This workflow searches 11 crystals that contain cobalt for a net spin moment per atom outside the frozen 4f shells of 0.165 μB, accepting results within 0.030 μB. Each candidate is calculated in turn with PBE in VASP.

For reference, the table below lists the volume per atom of every candidate, taken from earlier calculations.

```
candidate,structure,volume per atom (Å³)
CaDyCo3As4,I4/mmm,17.00
Nd3CoB4,Immm,16.79
Tm3Ga4Co4,Immm,16.58
HoCo4Pb6,I-42m,21.29
Er2Fe2CoCu,Amm2,15.72
DyGaCo12,Fm-3c,12.62
Tb4CdCo,F-43m,25.51
Er3Co11C4,P6/mmm,11.39
DyGa3Co,Pm-3m,16.82
TbY3Co4Si4,P4mm,17.54
Dy2CoSi3Ge,Cmcm,18.86
```

The search draws on a trend seen in earlier results for crystals that contain cobalt, where a larger volume per atom mostly comes with a smaller net spin moment per atom outside the frozen 4f shells. First, Er2Fe2CoCu is calculated, giving 0.666 μB. The result lies above the target. We therefore move to a larger volume per atom and try HoCo4Pb6 (21.29 Å³), which gives 0.182 μB. This crystal meets the target of 0.165 μB, which concludes the search after two runs.